The task is to find which of 14 crystals of two elements has a minimum direct gap of 3.23 eV, within 0.20 eV. The minimum direct gap is calculated for one candidate at a time with PBE+D3(BJ) in GPAW 26.7.0. Before these calculations, the structures had been relaxed with PBEsol.

The following table gives the known mean atomic mass of each candidate.

```
candidate,mean atomic mass (u)
Si3N4 (P6_3/m),20.04
AlCl3 (R-3c),33.33
Al7Te10 (R32),86.17
LiI (rock salt),66.92
NaSi (C2/c),25.54
SiO2 (P1),20.03
SiO2 (P3_221),20.03
CsCl (CsCl type),84.18
ZnTe (P6_422),96.49
GeO2 (I4_1/amd),34.88
LiI (CsCl type),66.92
SiO2 (P3_121),20.03
GaN (zinc blende),41.87
SnO2 (P3_121),50.24
```

Earlier results for crystals of two elements show that those with a higher mean atomic mass mostly have a smaller minimum direct gap. This guides which candidate to try next.

First up is ZnTe, with a result of 0.54 eV.

The result is below the target. We move to a crystal with a lower mean atomic mass, LiI (CsCl type) at 66.92 u, and obtain 2.39 eV.

The linear estimate from the last two results is a mean atomic mass of about 53.49 u. We take SnO2, the nearest candidate left with 50.24 u, and obtain 1.83 eV.

With SnO2, the value moved away from the target instead of toward it. The mean atomic mass alone does not decide the outcome, and we continue. Since the value is too low, we pick AlCl3, whose mean atomic mass is lower at 33.33 u. The calculation gives 3.33 eV.

That settles it after four runs: this crystal is the one we were looking for.